To find the share of Ti replaced by Hf that brings the lattice parameter a of Ti (hcp) to 2.947 Å (within 0.001 Å), a series of PET-OMat-S calculations was run in UPET. Runs are available only at 0, 2.78, 4.17 and 6.25 %.

A first calculation at 2.78 % returns 2.937 Å. Too low. With only one point the direction is unclear, so 0 % was tried next, giving 2.931 Å. A straight line through the last two runs reaches the target at about 7.4 %. The nearest available setting is 6.25 %, which gives 2.947 Å. This lies within tolerance of the target of 2.947 Å, and the search ends after three runs.

Below is the complete list of runs, kept in the order they were performed.

```
share replaced (%)	a (Å)
2.78	2.937
0	2.931
6.25	2.947
```